## A crystal with a given minimum direct gap among crystals of three elements

Which of 11 crystals of three elements has a minimum direct gap of 0.566 eV, within 0.100 eV? The minimum direct gap is calculated with TPSS in VASP 6.6.1, one candidate at a time. The structures used here come from an earlier relaxation with PBEsol. The mean atomic mass of each candidate is already known and is listed below.

<table>
<tr><th>candidate</th><th>structure</th><th>mean atomic mass (u)</th></tr>
<tr><td>Cd3HgTe4</td><td>P-4m2</td><td>131</td></tr>
<tr><td>Ga5As3P2</td><td>R3m</td><td>64</td></tr>
<tr><td>Ga2TeS2</td><td>I4_1md</td><td>66</td></tr>
<tr><td>Zn2SeS</td><td>P-4m2</td><td>60</td></tr>
<tr><td>AlGa7As8</td><td>P-4m2</td><td>70</td></tr>
<tr><td>PbSeO4</td><td>C2/c</td><td>58</td></tr>
<tr><td>Mg2ZnO3</td><td>P-3m1</td><td>27</td></tr>
<tr><td>BaTiO3</td><td>R3m</td><td>47</td></tr>
<tr><td>CdPbSe2</td><td>R-3m</td><td>119</td></tr>
<tr><td>Ge2TeS</td><td>Cm</td><td>76</td></tr>
<tr><td>YInN2</td><td>R-3m</td><td>58</td></tr>
</table>

Guide for the search: in earlier results for crystals of three elements, a higher mean atomic mass mostly came with a smaller minimum direct gap.

1. We start with Zn2SeS and obtain 1.859 eV.
2. Too high, so we move to a higher mean atomic mass. For Ge2TeS, with 76 u, the result is 0.481 eV.

The match is within the tolerance, so the search over crystals is complete.